The goal is a volume per atom of 20.303 Å³ for Si (P6_3/mmc), give or take 0.020 Å³. The question is what biaxial strain in the (10-10) plane gets there. We use spline MEAM calculations in LAMMPS to find out. Runs were possible at a fixed set of settings only. These were -1, -0.5, 0, +0.5 and +1 %.

At 0 %, the calculation gives 20.068 Å³.

The current value is too low. Here the physics helps, since stretching a crystal usually gives it more volume. The next setting is therefore +1 %. It gives 20.304 Å³.

That meets the target of 20.303 Å³, so the search is over.